We want to find which of 9 crystals that contain silicon has a density of 10.35 g/cm³, within 0.20 g/cm³. We calculate the density for one candidate at a time with PBEsol in VASP 6.6.1. The following table gives the mean atomic mass for each candidate, which is known before the search.

<table>
<tr><th>candidate</th><th>structure</th><th>mean atomic mass (u)</th></tr>
<tr><td>Ru4SiSn3</td><td>R3</td><td>99</td></tr>
<tr><td>CoNiRuSi6</td><td>P3m1</td><td>43</td></tr>
<tr><td>MnFe2Si</td><td>Heusler</td><td>49</td></tr>
<tr><td>W4Si7Ge</td><td>Imm2</td><td>84</td></tr>
<tr><td>CaIn2SiGe</td><td>I4mm</td><td>74</td></tr>
<tr><td>ZrHf3SiCN2</td><td>Pm</td><td>87</td></tr>
<tr><td>NaAlSi</td><td>half-Heusler</td><td>26</td></tr>
<tr><td>Ti2MoSi5Ge</td><td>Cm</td><td>45</td></tr>
<tr><td>ScZr3Hf4Si4Ge4</td><td>Cm</td><td>90</td></tr>
</table>

To choose the next candidate, I rely on earlier results for crystals that contain silicon: those with a higher mean atomic mass mostly have a higher density.

For the first candidate, ZrHf3SiCN2, we obtain 10.74 g/cm³.

To bring the result down, we look for a crystal with a lower mean atomic mass. W4Si7Ge, at 84 u, gives 10.24 g/cm³.

That is close enough to 10.35 g/cm³, and the search ends with this crystal.